## Searching crystals of space group P3 for a target band gap

We seek, among 9 crystals of space group P3, a crystal whose band gap equals 2.31 eV to within 0.10 eV, calculating the band gap of each candidate in turn with VASP 6.6.1 using LDA.

The table below gives the mean atomic mass of each candidate, which is known beforehand.

| candidate | mean atomic mass (u) |
|---|---|
| Hf3Ru3BiAs2 | 133 |
| Cs2Rb2WSeO6 | 66 |
| K2SnBiAsS6 | 61 |
| CsRb3WSeO6 | 62 |
| TiSi3O8 | 22 |
| Ta4NbVN6 | 79 |
| Cs4WSeO6 | 74 |
| Ta3VCr2C6 | 64 |
| Si3SnO8 | 28 |

Among crystals of space group P3, earlier results indicate that a higher mean atomic mass mostly goes together with a smaller band gap, which served as a guide in selecting the next candidate. The first calculation, for Cs2Rb2WSeO6, returns 2.11 eV. Since the target is undershot, the next candidate is CsRb3WSeO6, whose mean atomic mass is lower at 62 u, and it returns 2.34 eV. This value matches the target of 2.31 eV within the tolerance, so this crystal is the one sought.